The 10 point defects in crystals that contain tin considered here are calculated one at a time with optB88-vdW in CP2K 2026.2, until one gives a substitution energy of −0.562 eV within 0.030 eV. Earlier calculations give the distance to the site's neighbours of every candidate, as set out in the following table.

```json
[
  {"candidate": "BaAu2SnS4", "crystal structure": "C222_1", "defect": "In-doped, cell of 32 atoms", "mean distance to neighbours (Å)": 2.527},
  {"candidate": "NbSnSe2S2", "crystal structure": "P3m1", "defect": "Ta-doped, cell of 24 atoms", "mean distance to neighbours (Å)": 2.578},
  {"candidate": "Sn5C3", "crystal structure": "P-43m", "defect": "Ga-doped, cell of 32 atoms", "mean distance to neighbours (Å)": 2.493},
  {"candidate": "SnC", "crystal structure": "wurtzite", "defect": "Al-doped, cell of 36 atoms", "mean distance to neighbours (Å)": 2.068},
  {"candidate": "Ge2SnTe2Se", "crystal structure": "P3m1", "defect": "Ga-doped, cell of 24 atoms", "mean distance to neighbours (Å)": 2.931},
  {"candidate": "ReSnS4", "crystal structure": "P-6m2", "defect": "Br-doped, cell of 24 atoms", "mean distance to neighbours (Å)": 2.784},
  {"candidate": "GeSn", "crystal structure": "P3m1", "defect": "Bi-doped, cell of 24 atoms", "mean distance to neighbours (Å)": 2.880},
  {"candidate": "SiGe2Sn", "crystal structure": "R3m", "defect": "Ga-doped, cell of 28 atoms", "mean distance to neighbours (Å)": 2.533},
  {"candidate": "BaSnS2", "crystal structure": "P2_1/c", "defect": "Sr-doped, cell of 32 atoms", "mean distance to neighbours (Å)": 3.091},
  {"candidate": "K2SnAs2S6", "crystal structure": "P-3", "defect": "Mg-doped, cell of 33 atoms", "mean distance to neighbours (Å)": 2.531}
]
```

Among point defects in crystals that contain tin, a larger distance to the site's neighbours has mostly gone with a higher substitution energy in earlier results, and the choice is guided by this.

1. For In-doped BaAu2SnS4, the first candidate, the substitution energy comes out at 0.046 eV.
2. The result exceeds the target. The next candidate is therefore Al-doped SnC, whose distance to the site's neighbours is smaller at 2.068 Å, and it yields −1.184 eV.
3. The value lies below the target, so Ga-doped Sn5C3, whose distance to the site's neighbours of 2.493 Å is larger, is calculated next, giving −0.584 eV.

As the value meets the target of −0.562 eV within the tolerance, the search ends with this crystal.